Search over biaxial strain in the (001) plane for W3MoO12 (Pmm2): the volume per atom should come to 14.19 Å³ within 0.02 Å³. Calculations: PET-MAD-S 1.6, UPET 0.3.1. Only the settings -1.6, -0.8, 0, +0.8 and +1.6 % are open for runs.

Run 1 at 0 % yields 13.97 Å³.

The last result is too low, and stretching a crystal usually gives it more volume. The next run therefore uses +0.8 % and gives 14.07 Å³.

On a straight line through the last two runs, the target falls at about +1.76 %. The run at +1.6 %, closest to that, gives 14.18 Å³.

That is near enough to 14.19 Å³, so the search ends after three runs.